At which biaxial strain in the (010) plane does the density of Si6Ge3Sn3N16 (P1) come to 4.68 g/cm³, within 0.01 g/cm³? This question is addressed by PET-OMat-S+D3(BJ) calculations performed with UPET 0.3.1. Runs are available exclusively at -2.25, -1.5, -0.75 and 0 %, and no intermediate settings were examined.

The search begins at 0 %, where the value is 4.64 g/cm³. The present value is too low. Because stretching a crystal usually lowers its density, the appropriate next setting is -0.75 %, and this yields 4.68 g/cm³. The target of 4.68 g/cm³ is reached at -0.75 %, where the value is 4.68 g/cm³. In total, two runs were needed.